Among 9 crystals that contain tin, the target is a minimum direct gap of 1.93 eV to within 0.10 eV. Calculations use HSE06 in VASP and treat one candidate at a time. The geometries come from a prior relaxation with PBE.

The mean atomic mass of each candidate is known in advance:

<table>
<tr><th>candidate</th><th>structure</th><th>mean atomic mass (u)</th></tr>
<tr><td>CdSnSe2</td><td>P3m1</td><td>97.3</td></tr>
<tr><td>SnPb4Te4Se</td><td>Imm2</td><td>153.7</td></tr>
<tr><td>GeSn2Te2Se</td><td>P-3m1</td><td>107.4</td></tr>
<tr><td>Zr2HfSnO8</td><td>I-42m</td><td>50.6</td></tr>
<tr><td>Sn2PbSe3</td><td>P-3m1</td><td>113.6</td></tr>
<tr><td>Hf3Sn3N8</td><td>P-6</td><td>71.7</td></tr>
<tr><td>Sn2Pb3S5</td><td>C2/m</td><td>101.9</td></tr>
<tr><td>SrSc2SnO6</td><td>R32</td><td>39.2</td></tr>
<tr><td>CsRbSnCl6</td><td>F-43m</td><td>61.1</td></tr>
</table>

Within crystals that contain tin, earlier results link a higher mean atomic mass to a smaller minimum direct gap in most cases. Candidates are chosen with this in mind.

1. First, SrSc2SnO6 is calculated. Its minimum direct gap is 2.78 eV.
2. The result exceeds the target. Moving to a higher mean atomic mass, we take CsRbSnCl6 (61.1 u), which gives 3.94 eV.
3. The result for CsRbSnCl6 departs from the expected trend, which shows that the mean atomic mass is only a rough guide. The search proceeds. Since the value is above the target, the next candidate has a higher mean atomic mass: Sn2Pb3S5 at 101.9 u, giving 0.46 eV.
4. From a straight line through the last two points, the target lies at a mean atomic mass of about 84.7 u, so CdSnSe2, the nearest remaining candidate at 97.3 u, is next and gives 1.95 eV.

This crystal meets the target of 1.93 eV, and the search stops here.